Screening crystals of two elements by basal-plane phonon-limited resistivity at 300 K

We searched 9 crystals of two elements for one with a basal-plane phonon-limited resistivity at 300 K of 4.17 μΩ cm, within 0.70 μΩ cm, computing the basal-plane phonon-limited resistivity at 300 K of each candidate in turn with PBEsol in the unnamed plane-wave code. The Drude plasma energy of every candidate is available from earlier calculations and is collected here.

```
candidate         Drude plasma energy (eV)
NbMo2 (P4/mmm)                        7.73
NbPd3 (I4/mmm)                        4.45
PdPt (P4/mmm)                         7.81
TiCd (P4/nmm)                         4.34
W3Mo2 (I4/mmm)                        7.82
ZrAs (NiAs type)                      3.80
TiAu (P4/nmm)                         4.02
NbW2 (P-3m1)                          7.79
LaCu2 (P6/mmm)                        5.24
```

In earlier results for crystals of two elements, the basal-plane phonon-limited resistivity at 300 K was mostly lower where the Drude plasma energy was higher. The search uses this as a guide.

1. The search began with NbPd3, with a result of 10.94 μΩ cm.
2. This is too high, so we turned to a crystal with a higher Drude plasma energy: LaCu2, whose Drude plasma energy is 5.24 eV, gives 15.56 μΩ cm.
3. With LaCu2 the value moved the wrong way, so the Drude plasma energy is not the only factor at work, and we carried on with the remaining candidates. Since the result is too high, we chose NbMo2, whose Drude plasma energy is higher at 7.73 eV, and obtained 4.42 μΩ cm.

With this the target of 4.17 μΩ cm is met within the tolerance, and this crystal is the answer.